We want the in-plane stress of LaIrSi3 (I4mm) at 3.287 GPa, within 0.400 GPa, and need the biaxial strain in the (001) plane that gets us there. Method: r2SCAN, program: the unnamed code. The available settings are limited to -2, -1, +1 and +2 %, and the answer must be sought among these.

Starting point +1 %, result 2.264 GPa. With the value too low and knowing that more stretching needs more tensile stress, we step over to +2 %. That run gives 4.367 GPa. No setting hits the target. +1 % and +2 % are neighbours and their results bracket 3.287 GPa, yet both miss the tolerance. Best of the two is +1 % with 2.264 GPa. Interpolating linearly, the target would be reached at about +1.5 %.